At which biaxial strain in the (0001) plane does the strain normal to the plane of Co5Cu (P-6m2) reach 1.360 %, within 0.200 %? We answer this with PBE calculations in VASP. We can only run the calculation at -3, -1.5, +1.5 and +3 %. No other settings are available.

The first setting is -1.5 %. It gives 0.885 %.

From physics we know that a crystal that is stretched in a plane usually gets thinner across it. The current value is too low, so we move to -3 %. The result is 1.806 %.

We end with the pair -3 % and -1.5 %. They are neighbours, and their results lie on either side of 1.360 %. Neither is within the tolerance. The closer one is -3 %, at 1.806 %. Along a straight line between the two results, the target would be reached at about -2.3 %.